At which biaxial strain in the (100) plane does the band gap of Ag2GeS3 (Cmc2_1) come to 1.56 eV, within 0.01 eV? This is determined here by calculations with evGW0@r2SCAN, carried out in VASP. Structural relaxation was carried out in advance with HSE06, and the values were calculated for those structures. Only the settings 0, +0.8, +1.6 and +2.4 % were available for the runs.

The first run, at +0.8 %, gives 1.74 eV. To learn which way the value moves, a second run is made at 0 %, since the result so far is too high. This run gives 1.82 eV. A straight line through the last two runs reaches the target at about +2.60 %. The nearest available setting is +2.4 %, which gives 1.56 eV. The value is close enough to the target, and the search ends after three runs.

For reference, the runs described so far are listed below in the order of calculation.

| strain (%) | band gap (eV) |
|---|---|
| 0.8 | 1.74 |
| 0 | 1.82 |
| 2.4 | 1.56 |